The question here is what strain along [010] under uniaxial stress brings the mean nearest-neighbour distance of Ta2O5 (Cmmm) to 1.9404 Å, within 0.0005 Å. Runs with PET-OMAD-S in UPET 0.3.1 are used to find it. Calculations exist at -2, -1, 0, +1 and +2 %. Settings in between were not run.

A first run is made at 0 %. It gives 1.9354 Å.

At this point the value is too low. The search continues on the side given by the fact that stretching a crystal usually moves its atoms apart, which leads to +1 % and a result of 1.9377 Å.

Following a straight line through the two most recent runs, the target would be met at roughly +2.2 %. At +2 %, the nearest setting, the result is 1.9401 Å.

That lies close enough to the target of 1.9404 Å, so no further runs are needed.